The aim is to find the strain along [0001] under uniaxial stress at which Al2GaAs2P (P3m1) has a uniaxial stress of -1.412 GPa (within 0.200 GPa), using PBE calculations carried out with VASP. Only the settings -1.5, -0.75, +0.75 and +1.5 % were accessible in the calculations.

The search begins at +1.5 %, where the result is 1.938 GPa. It is known that more stretching needs more tensile stress. With the current value too high, +0.75 % is chosen next and yields 0.976 GPa. Still short of the target, the search continues further on at -0.75 %, where the result is -0.986 GPa. The last step went in the right direction but not far enough, so the next run is at -1.5 %, which gives -1.982 GPa. No available setting meets the target. Between the neighbouring settings -1.5 % and -0.75 % the results bracket -1.412 GPa, but both lie outside the tolerance. Linear interpolation gives about -1.07 % for the target, and the closest result is that of -0.75 %, at -0.986 GPa.